Exercise: at which strain along a shortest lattice vector under uniaxial stress does the minimum direct gap of W3SeS5 (single layer) reach 2.299 eV, within 0.009 eV? Calculations with GLLB-SC in GPAW 26.7.0 answer this. Structures: relaxed with r2SCAN before the calculations reported here. Only the settings 0, +0.75, +1.5 and +2.25 % can be used for runs.

Run 1, at 0 %, gives 2.354 eV.

Since the first run sat at the end of the range and came out too high, the search can move in one direction only. Step: +0.75 %, giving 2.299 eV. This matches 2.299 eV within the tolerance, which ends the search.